Tuning the transverse strain of Si4SnC5 (R3m) by strain along [0001] under uniaxial stress

The aim is to find the strain along [0001] under uniaxial stress at which Si4SnC5 (R3m) has a transverse strain of −0.187 % to within 0.020 %. Each run is a GFN1-xTB calculation in tblite. The accessible settings are limited to -1.6, -0.8, +0.8 and +1.6 %.

A first calculation at −0.8 % returns 0.128 %.

The search moves to +0.8 %, because the value is too high and a crystal that is stretched in one direction usually shrinks across it. The result there is −0.118 %.

A linear estimate from the last two points gives about +1.25 %. The closest setting available, +1.6 %, gives −0.233 %.

No setting meets the target. Adjacent settings +0.8 % and +1.6 % give results on either side of −0.187 %, neither within the tolerance. With −0.233 %, +1.6 % is the closer of the two. A linear estimate between them places the target at about +1.28 %.

All runs described above are listed below in the order they were made.

| strain (%) | transverse strain (%) |
|---|---|
| −0.8 | 0.128 |
| 0.8 | −0.118 |
| 1.6 | −0.233 |